At which pressure does the mean nearest-neighbour distance of Si5SnC6 (P3m1) come to 1.8873 Å, within 0.0008 Å? I settle this with r2SCAN calculations in the unnamed plane-wave code. The set of settings I can compute is fixed to 0, 1.5, 3, 4.5 and 6 GPa, and no other setting can be checked.

I start at 0 GPa. The result is 1.8956 Å. The last run left the value too high. Given that pressure usually brings the atoms closer together, the next setting should be 1.5 GPa. With it I get 1.8914 Å. The linear estimate from the last two runs is about 3.0 GPa. The closest setting is 3 GPa. It gives 1.8874 Å. With this the target is met, and I close the search after three runs.